Which of 14 crystals of space group P-3m1 has a maximum zone-centre phonon frequency without LO shift of 219.3 cm⁻¹, to within 20.0 cm⁻¹? Calculations with PET-OMAD-S in UPET 0.3.1, one candidate at a time, answer this. The mean atomic mass of all candidates is already available, as shown in the following table.

| candidate | mean atomic mass (u) |
|---|---|
| BaSrPt2As2 | 127.5 |
| Ba2ZrTiSe6 | 88.8 |
| Zr2VC3 | 44.9 |
| AlGa2Bi3 | 132.2 |
| CaHg2Sb2 | 137.0 |
| TaNb2P3 | 76.6 |
| KAu3Se2 | 131.3 |
| AgSn | 113.3 |
| YGa5N6 | 43.5 |
| Ti2MoN3 | 39.0 |
| Nb4V2C3 | 56.6 |
| HfMo2N3 | 68.7 |
| ZrTiMo4N6 | 50.6 |
| Mg3Bi2 | 98.2 |

Earlier results for crystals of space group P-3m1 show that those with a higher mean atomic mass mostly have a lower maximum zone-centre phonon frequency without LO shift, which guides the choice.

For HfMo2N3, the first candidate, the calculated maximum zone-centre phonon frequency without LO shift is 605.1 cm⁻¹.

Since the value is too high, a crystal with a higher mean atomic mass comes next. That is BaSrPt2As2, at 127.5 u, and it yields 213.5 cm⁻¹.

This is the crystal in question, found after two runs.